Goal: an elastic constant C12 of 169.0 GPa, within 5.0 GPa. Candidates: 10 crystals of space group P-6 that contain silicon. Method: PET-OMAD-S in UPET, one candidate per run. The table below gives the mean nearest-neighbour distance for each candidate. The values come from earlier calculations.

| candidate | mean nearest-neighbour distance (Å) |
|---|---|
| Zr3Si3P8 | 2.359 |
| Zr2Pd12Si3Ge | 2.577 |
| Ir6Si2Ge | 2.402 |
| Ta2Pt6Si | 2.607 |
| Pd6SiGe2 | 2.483 |
| Hf3Si3N8 | 1.827 |
| Pt6SiGe2 | 2.458 |
| Pd4SiGe | 2.480 |
| Zr3Si3N8 | 1.833 |
| ZrPd4Si | 2.574 |

Earlier results for crystals of space group P-6 that contain silicon show that a larger mean nearest-neighbour distance mostly goes with a higher elastic constant C12. We use this to choose. The calculation for Pd6SiGe2 comes first. It gives an elastic constant C12 of 158.2 GPa. Below the target. The next candidate, ZrPd4Si, has a larger mean nearest-neighbour distance of 2.574 Å. It gives 166.6 GPa. The result meets 169.0 GPa. This is the crystal we sought, found after two runs.